Here we search for a shear modulus of 153.5 GPa, within 5.0 GPa, among 12 crystals of three elements. Candidates are calculated one at a time with PET-MAD-S 1.6 in UPET 0.3.1. We start from the mean nearest-neighbour distance of each candidate, which earlier calculations provide. The values are collected below.

<table>
<tr><th>candidate</th><th>mean nearest-neighbour distance (Å)</th></tr>
<tr><td>HfMoN2 (P-3m1)</td><td>2.2360</td></tr>
<tr><td>VW2N3 (R32)</td><td>2.1360</td></tr>
<tr><td>SiPbC2 (I-42d)</td><td>2.0000</td></tr>
<tr><td>SrSnSe2 (Fd-3m)</td><td>3.0706</td></tr>
<tr><td>Ru2SiGe (P2_1)</td><td>2.4036</td></tr>
<tr><td>PtRhRu2 (P4mm)</td><td>2.6581</td></tr>
<tr><td>HfTiN2 (C2)</td><td>2.1632</td></tr>
<tr><td>BaCuTe2 (P4/nmm)</td><td>2.8253</td></tr>
<tr><td>TiZnBr6 (R-3)</td><td>2.5344</td></tr>
<tr><td>TaMoC2 (P4/mmm)</td><td>2.2050</td></tr>
<tr><td>Si5Ge6C (P3m1)</td><td>2.2915</td></tr>
<tr><td>In2AsP (P-4m2)</td><td>2.5921</td></tr>
</table>

To choose the next candidate, we use a trend seen in earlier results for crystals of three elements: those with a larger mean nearest-neighbour distance mostly have a lower shear modulus.

The first candidate is HfTiN2, and its shear modulus comes out as 137.7 GPa.

That is too low, so the next candidate should have a smaller mean nearest-neighbour distance: VW2N3, with 2.1360 Å. It gives 149.5 GPa.

This is within the tolerance, so this crystal is the one we were looking for.